The question was which of 15 crystals that contain copper had a band gap of 1.12 eV, within 0.05 eV. We calculated the band gap one candidate at a time, with PBE0 in VASP. A prior relaxation with PBE supplied the crystal structures. For each candidate, the mean atomic mass was known in advance. The table gives it.

| candidate | mean atomic mass (u) |
|---|---|
| Na6CuAgO4 (R-3) | 31.1 |
| TaCu3Te2S2 (Cmm2) | 86.4 |
| AlInCu2O4 (C2/m) | 41.6 |
| Cs2Cu2IBr5 (Fmm2) | 91.9 |
| GaInCu2O4 (Pnnm) | 47.0 |
| AlGaCu2O4 (C2/m) | 36.0 |
| LiCuIBr (R3m) | 69.3 |
| NaLiCu2O4 (P-1) | 27.6 |
| AlGa2Cu3O6 (C2/m) | 37.8 |
| Cu2O (Pn-3m) | 47.7 |
| AlGaCu2O4 (P-3m1) | 36.0 |
| MgCu2SiS4 (Pmn2_1) | 38.5 |
| CuAg3Br2Cl2 (R-3m) | 77.2 |
| CuAgCl2 (P3m1) | 60.6 |
| ScInCu2O4 (P-3m1) | 43.9 |

Among crystals that contain copper, a higher mean atomic mass had mostly gone with a smaller band gap in earlier results. We used this to choose. A first calculation on AlGaCu2O4 (P-3m1) gave a band gap of 3.43 eV. That was too high. So a crystal with a higher mean atomic mass came next: Cs2Cu2IBr5, with 91.9 u. It gave 1.09 eV. The crystal matched the target. We stopped here.